This search looks for the biaxial strain in the (110) plane that gives SiO2 (rutile) a minimum direct gap of 7.93 eV, within 0.10 eV. All runs use G0W0@PBE in VASP. Relaxation of the structures preceded these runs and used PBEsol. The available settings are 0, +1.5, +3 and +4.5 %. No others can be run.

Run 1, at 0 %: 8.17 eV.

An extreme setting was used for the first run. The value it gave was too high. The search can only move one way from there. +1.5 % came next. It gave 7.60 eV. The target 7.93 eV lies between the results for 0 % and +1.5 %. These two are neighbours among the available settings. Both results are outside the tolerance. The closest is 0 %, at 8.17 eV. Linear interpolation puts the target at about +0.6 %.